The aim is to find the biaxial strain in its plane at which ZrTiSn2S8 (single layer) has an ionisation energy of 6.57 eV (tolerance 0.01 eV). Calculations were run with PBE in GPAW. The available settings are limited to 0, +1, +2 and +4 %.

A first calculation at +4 % returns 6.64 eV.

The first run used a setting at one end of the available range, and its value was too high. Only settings on one side therefore remain, and the next is +2 %, which gives 6.63 eV.

Still short of the target, though heading the right way. Continuing to 0 % gives 6.49 eV.

A straight line through the last two runs reaches the target at about +1.1 %. The nearest available setting is +1 %, which gives 6.56 eV.

This meets the target within the tolerance, and the search finished after four runs.

For reference, the runs are summarised below in the order in which they were performed.

```
strain (%)  ionisation energy (eV)
4                             6.64
2                             6.63
0                             6.49
1                             6.56
```